Identification of a crystal of prescribed electron affinity among films that contain chlorine

Which of 12 films that contain chlorine has an electron affinity of 1.416 eV, within 0.100 eV? The electron affinity is calculated with LAK in VASP, one candidate at a time. Structural relaxation was carried out in advance with PBEsol.

The table below lists the candidates together with their band gap, as obtained in earlier calculations.

| candidate | crystal structure | film | band gap (eV) |
|---|---|---|---|
| AgBi2S3Cl(010) | P2_1/m | 7.9 Å | 1.29 |
| BaCaH2Cl2(100) | – | 9 Å, Ca at the surface | 4.49 |
| Ge4Cl(0001) | – | 13 Å, H-capped, Cl at the surface | 0.76 |
| RbCl(110) | CsCl type | 16.5 Å | 5.17 |
| Cs2BrCl(11-20) | R-3m | 7.5 Å | 4.32 |
| LiAg2BrCl2(11-20) | P3m1 | 7.7 Å | 2.82 |
| NaCl(110) | rock salt | 15.8 Å | 5.18 |
| BaSrH2Cl2(100) | – | 9 Å, Sr at the surface | 4.55 |
| Sr2ICl3(010) | – | 13 Å, I at the surface | 4.21 |
| Al2Ga2P3Cl3(100) | – | 10 Å, P at the surface | 1.95 |
| BaHCl(100) | – | 9 Å, Ba at the surface | 4.15 |
| Li4PCl(11-20) | R-3m | 10.5 Å | 1.64 |

For films that contain chlorine, a smaller electron affinity has mostly been found together with a larger band gap in earlier results, and candidates are chosen on this basis.

For Sr2ICl3(010), the first candidate, an electron affinity of 2.730 eV is calculated. Since the result is too high, a larger band gap is required. The candidate NaCl(110) (5.18 eV) gives 1.479 eV. NaCl(110) meets the target with 1.479 eV, after two runs.